## Screen of crystals of space group I4_1/a that contain oxygen by mean nearest-neighbour distance

Among 10 crystals of space group I4_1/a that contain oxygen, one with a mean nearest-neighbour distance within 0.01 Å of 1.93 Å is sought. Calculations with PET-OMat-S in UPET 0.3.1 are run for one candidate at a time.

Known values of mean atomic mass for all candidates are listed here.

| candidate | mean atomic mass (u) |
|---|---|
| ZrSiO4 | 30.55 |
| WAsO4 | 53.79 |
| GdNbO4 | 52.36 |
| ZrHfO4 | 55.62 |
| WBiO4 | 76.14 |
| WSbO4 | 61.60 |
| CaMoO4 | 33.34 |
| KRuO4 | 34.03 |
| MoPbO4 | 61.19 |
| CaSeO4 | 30.51 |

Earlier results for crystals of space group I4_1/a that contain oxygen show that those with a higher mean atomic mass mostly have a larger mean nearest-neighbour distance. This guides the choice of candidates.

1. A first calculation for ZrSiO4 yields a mean nearest-neighbour distance of 1.75 Å.
2. That is too low, so a crystal with a higher mean atomic mass comes next: MoPbO4, with 61.19 u. It gives 1.93 Å.

Here the search is complete. This is the crystal that matches 1.93 Å.